The density of Zr2HfNb2N5 (Immm) is calculated at several values of biaxial strain in the (001) plane with PBEsol in Quantum ESPRESSO, until it reaches 8.96 g/cm³ to within 0.02 g/cm³. Results can only be obtained for 0, +1, +2 and +3 %.

Starting at +1 %, the result is 9.07 g/cm³.

At this stage the result is too high. It is known that stretching a crystal usually lowers its density, so the search moved to +2 %, which gave 8.96 g/cm³.

This meets the target within the tolerance, so the search is complete after two runs.